Task: tune the biaxial strain in the (0001) plane until Ge7C (P3m1) has a strain normal to the plane of 0.601 %, within 0.060 %. All runs are PET-MAD-S 1.6 in UPET 0.3.1. The available settings are limited to -1.6, -0.8, +0.8 and +1.6 %, and the answer must be sought among these.

At +0.8 % the first run comes out at −0.275 %. With the value too low and knowing that a crystal that is stretched in a plane usually gets thinner across it, we step over to −0.8 %. That run gives 0.299 %. Going by a linear estimate, about −1.64 %. The nearest setting is −1.6 %, giving 0.629 %. Close enough to 0.601 %, so we're done.